Searching crystals that contain oxygen for a chosen effective electron mass

Which of 9 crystals that contain oxygen has an effective electron mass of 0.247 mₑ, within 0.010 mₑ? We calculated the effective electron mass one candidate at a time with LDA in SIESTA 5.4.2. We took structures that had already been relaxed with r2SCAN. The table below lists the minimum direct gap of each candidate, as known from earlier calculations.

| candidate | minimum direct gap (eV) |
|---|---|
| ZrSnO3 (P4mm) | 2.08 |
| BaSrHfSnO6 (Pmmm) | 3.36 |
| ScGaO3 (P6_3/mmc) | 2.96 |
| ZrSi2O6 (C222) | 5.21 |
| GaHO2 (Pmn2_1) | 3.28 |
| CdGe2SnO7 (C2) | 1.88 |
| AlGa2InO6 (Cm) | 2.01 |
| Sc2AlInO6 (R3) | 3.92 |
| Na3LiO2 (Pn-3m) | 2.46 |

In earlier results for crystals that contain oxygen, the effective electron mass was mostly larger where the minimum direct gap was larger. The search uses this as a guide.

We started with ZrSi2O6, which gives 0.602 mₑ. This is too high, so we turned to a crystal with a smaller minimum direct gap: AlGa2InO6, whose minimum direct gap is 2.01 eV, gives 0.250 mₑ. That is close enough to the target, 0.247 mₑ, and the search ends with this crystal after two runs.